**Pressure needed for a given band gap in Sc2Ge2O7 (C2/m)**

At what pressure does the band gap of Sc2Ge2O7 (C2/m) come to 6.502 eV, within a tolerance of 0.010 eV? Calculations with HSE06 in VASP 6.6.1 are used to find out. Calculations for this entry are available only at 0, 3, 6 and 9 GPa.

A first calculation at 0 GPa returns 6.377 eV.

The opening run sat at the end of the available range and fell short of the target. Only one direction is left to try, so 3 GPa follows, with a result of 6.498 eV.

This meets the target of 6.502 eV within the tolerance, and the search is complete.